Screening of sheets that contain bismuth for a given ionisation energy

Which of 13 sheets that contain bismuth has an ionisation energy of 5.2 eV, within 0.1 eV? Candidates are run in turn with HSE06 in VASP 6.6.1. The geometries were taken from a previous relaxation with PBE+D3(BJ). For each candidate, the band gap from earlier calculations is as follows.

| candidate | form | band gap (eV) |
|---|---|---|
| Bi2Se2S | 2 layers | 1.0 |
| BiI3 | single layer | 3.3 |
| BiSb3Te5Se | 2 layers | 0.6 |
| LiBiCl4 | 2 layers | 3.8 |
| MnBi2Te2Se2 | 2 layers | 1.4 |
| Bi2Te3 | 2 layers | 0.9 |
| Bi2Te2Se | 3 layers | 0.7 |
| Bi3SbTe3Se3 | 2 layers | 0.7 |
| Bi3SbTe6 | single layer | 1.4 |
| Bi4Te3Se3 | single layer | 1.4 |
| Bi2Sb2Te3Se3 | single layer | 1.1 |
| Al2Cu2Bi2S3Cl8 | 2 layers | 2.3 |
| BiSb3Te2Se4 | 2 layers | 0.8 |

For sheets that contain bismuth, earlier results link a larger band gap to a mostly higher ionisation energy. The next candidate is chosen on that basis.

The search begins with BiSb3Te5Se, for which the result is 4.9 eV.

The value falls short of the target. Next is Bi2Te3, which has a larger band gap (0.9 eV). Result: 5.2 eV.

The search ends here with this crystal. Total: two runs.